For CoGe (C2/m), the biaxial strain in the (001) plane is sought at which the volume per atom equals 13.134 Å³ to within 0.020 Å³. The runs were made in UPET with PET-OMat-S. Runs are possible at -2.4, -1.6, -0.8 and 0 % and at no other settings.

A first run was made at 0 %, giving 13.394 Å³.

The value obtained so far is too high. Since stretching a crystal usually gives it more volume, the next run is made with -1.6 %, which gives 13.123 Å³. The value is accepted, since it falls within the tolerance of the target. The search ends after two runs.